Using LAMMPS at the rigid-ion Morse level, we searched for the strain along [11-20] under uniaxial stress giving TiSiO4 (P-6m2) a volume per atom of 20.01 Å³, within 0.01 Å³. Calculations can only be run at the following settings: -0.5, 0, +0.5 and +1 %.

Starting at -0.5 %, we obtain 19.98 Å³. The current value is too low. As stretching a crystal usually gives it more volume, +0.5 % is the sensible next step, and it gives 20.04 Å³. Drawing a straight line through the last two results suggests about 0.00 %. The nearest setting we can use is 0 %, giving 20.01 Å³. That is within the tolerance of the target, so the search stops here.